Searching crystals that contain oxygen for a target density

The question is which of 14 crystals that contain oxygen comes within 0.100 g/cm³ of a density of 8.096 g/cm³. Calculations with MACE-MPA-0 in MACE 0.3.16 check one candidate at a time. Already known for each candidate is the mean atomic mass, listed here:

```
candidate          structure  mean atomic mass (u)
HfZn4SiO8                I-4                 42.58
Ba2HfTaO6             P4/mmm                 73.01
LaTi2BiO6                R32                 53.96
TiBiO3                  R-3c                 60.97
YTiAl2O6              P4/mmm                 28.67
Sr2ZrSnO6             P4/mcc                 48.12
SrSbNO2               I4/mcm                 51.08
KLaCr2O6              P4/mmm                 37.80
KNdO2                   R-3m                 53.83
ScInO3      cubic perovskite                 41.55
PdO                 wurtzite                 61.21
CsCuH4SO5                 Cm                 26.05
ZrHf2Pb3O9              Cmm2                 80.92
TaNbGa2O8                 P2                 45.11
```

Earlier results for crystals that contain oxygen show a trend: the mean atomic masses and densities mostly rise together. This trend steers the choice of the next candidate.

1. For SrSbNO2, the first candidate, the calculation gives 6.202 g/cm³.
2. The result falls short of the target. We move to a higher mean atomic mass and pick Ba2HfTaO6 (73.01 u), which gives 8.341 g/cm³.
3. The result exceeds the target. We move to a lower mean atomic mass and pick TiBiO3 (60.97 u), which gives 8.081 g/cm³.

This is the crystal sought. The search takes three runs in all.